What strain along [010] under uniaxial stress gives Al7GaP8 (Pm) the wanted volume per atom

For Al7GaP8 (Pm) I look for the strain along [010] under uniaxial stress that brings the volume per atom to 20.53 Å³, give or take 0.02 Å³, using PBEsol in VASP. I can only run the calculations at -2, -1, 0, +1 and +2 %.

I start at -1 %, which gives 20.33 Å³.

The value so far is too low. Since stretching a crystal usually gives it more volume, I moved to 0 %, which gives 20.43 Å³.

A straight line through the last two runs reaches the target at about +1.0 %. The nearest available setting is +1 %, which gives 20.52 Å³.

Close enough to 20.53 Å³. I stop the search after three runs.